# Finding the strain along [0001] under uniaxial stress that gives MoC (WC type) a chosen volume per atom

The strain along [0001] under uniaxial stress is varied until the volume per atom of MoC (WC type), calculated with r2SCAN in GPAW, lies within 0.01 Å³ of 10.37 Å³. The choice is limited to -1, -0.5, 0, +0.5 and +1 %, since runs are possible only there.

A first run at 0 % yields 10.33 Å³.

+0.5 % comes next and gives 10.37 Å³. It was chosen because the value so far is too low and stretching a crystal usually gives it more volume. The result is within the tolerance, and no further run is needed.